## Looking among crystals that contain bismuth for one with the wanted effective electron mass

Among 13 crystals that contain bismuth, I looked for one with an effective electron mass of 0.613 mₑ to within 0.030 mₑ. The calculations were done with LDA in VASP, one candidate at a time.

From earlier calculations, the minimum direct gap of each candidate is already known. Here they are:

| candidate | structure | minimum direct gap (eV) |
|---|---|---|
| Ba6Na2TaBiO12 | R-3 | 2.40 |
| Bi2TeSeS | R3m | 0.65 |
| Cs2NaBiF6 | Fm-3m | 5.20 |
| K2LiBiCl6 | P4/mmm | 1.35 |
| KTi2BiO6 | Pmm2 | 2.69 |
| Li2SnBiAsS6 | P3 | 1.28 |
| Ca2TaBiO6 | I4/m | 2.30 |
| YGaBiN3 | P3m1 | 0.49 |
| HfRhBi | half-Heusler | 0.51 |
| Bi2Se3 | Pnma | 0.85 |
| Li2NbBiO6 | R-3 | 1.89 |
| CuBiSO | P4/nmm | 0.68 |
| BaNaZrBiO6 | F-43m | 1.65 |

In earlier results for crystals that contain bismuth, the ones with a larger minimum direct gap were mostly also the ones with a larger effective electron mass, and that guided the order of the search.

First came Cs2NaBiF6. Its effective electron mass came out at 1.256 mₑ.

Since the result is above the target, I moved to a smaller minimum direct gap and took KTi2BiO6 (2.69 eV), which gave 0.967 mₑ.

The result lies above the target. The next candidate was K2LiBiCl6, with a smaller minimum direct gap of 1.35 eV, and it gave 0.187 mₑ.

From the two latest results, a straight line suggests a minimum direct gap of roughly 2.08 eV. Among the remaining candidates, Li2NbBiO6 is closest with 1.89 eV. Its result was 0.702 mₑ.

The linear estimate from the last two results is a minimum direct gap of about 1.80 eV. The remaining candidate nearest to that is BaNaZrBiO6, at 1.65 eV, and it gave 0.348 mₑ.

The short version is that the search found nothing. Its guiding rule and the values we have so far point to a minimum direct gap between 1.65 eV and 1.89 eV for the crystal we are after. Among the candidates still untried, none has a value in that interval. Of everything we computed, Li2NbBiO6 was nearest, at 0.702 mₑ.